Finding a wanted Young's modulus among crystals that contain oxygen

Among 12 crystals that contain oxygen, I wanted to find one with a Young's modulus of 284 GPa, allowing 8 GPa. Rather than calculating all of them, I computed the Young's modulus with SevenNet-l3i5 in SevenNet for one candidate after another.

From earlier calculations, the formation energy of each candidate is already known. I list these values in the following table.

| candidate | formation energy (eV/atom) |
|---|---|
| Mg2TiGeO6 (R3) | -2.52 |
| LaScAl2O6 (Fm-3m) | -3.06 |
| Ca9Ge2SnO3 (P-3m1) | -1.59 |
| MgZn4HgO6 (Cm) | -1.39 |
| Ba3Zr2SnO9 (Cmmm) | -2.90 |
| ZrTiPb2O6 (P4/mmm) | -2.32 |
| SnSiO3 (Cm) | -1.95 |
| TiSnPb2O6 (P4mm) | -1.85 |
| Ca2Zr2SO5 (Pmn2_1) | -2.95 |
| Mg2Ga3InO8 (R-3m) | -2.04 |
| ZrSiGe2O8 (Pmmm) | -2.12 |
| MgZnSi2GeO8 (Cm) | -2.20 |

Among crystals that contain oxygen, a higher formation energy has mostly gone together with a lower Young's modulus in earlier results, and I let this guide my choice. I began with SnSiO3, for which the Young's modulus comes out as 77 GPa. This is too low, so I turned to a crystal with a lower formation energy: LaScAl2O6, whose formation energy is -3.06 eV/atom. It gives 288 GPa. This crystal is the one sought, and two runs were enough to find it.